We want the lattice parameter a of W2SeS3 (Cm) at 12.126 Å, within 0.020 Å, and need the pressure that gets us there. Method: PBE+D3(BJ), program: the unnamed code. The available settings are limited to 0, 1, 2, 3 and 4 GPa, and the answer must be sought among these.

We started at 4 GPa and got 11.938 Å.

3 GPa is the next setting to try, since the current value is too low and pressure usually shortens the lattice parameters. It comes out at 12.030 Å.

A straight line through the last two runs hits the target at about 2.0 GPa. The nearest available setting is 2 GPa, which gives 12.138 Å.

That matches 12.126 Å within the tolerance. Search finished.